For NaFeO2 (C2/m), we look for the biaxial strain in the (001) plane that brings the volume per atom to 10.21 Å³, allowing a tolerance of 0.03 Å³. Each run is an AM05 calculation in SIESTA. Only the following settings can be computed: -2, -1, 0, +1 and +2 %.

At 0 %, the first calculation yields 10.53 Å³.

We know that stretching a crystal usually gives it more volume. With the current value too high, this points to −2 % as the next setting, and the run there gives 10.21 Å³. That lies close enough to the target of 10.21 Å³, and the search is complete after two runs.